At what share of Cs replaced by K does the lattice parameter a of CsAgO (I4/mmm) come to 10.01 Å, within a tolerance of 0.02 Å? This is settled by calculations at the PBEsol level in GPAW 26.7.0. Calculations are, however, available only at 0, 25, 75 and 100 %, so the answer must be drawn from these settings alone.

Starting at 0 %, one obtains 10.14 Å.
At the extreme setting tried first, the value came out too high. This leaves only the settings on one side of it, and of these 75 % is the next to be tried, yielding 9.81 Å.
A straight line through the last two runs reaches the target at about 30 %. The nearest available setting is 25 %, which gives 10.01 Å.
This agrees with the target of 10.01 Å to within the tolerance, and the search ends after three runs.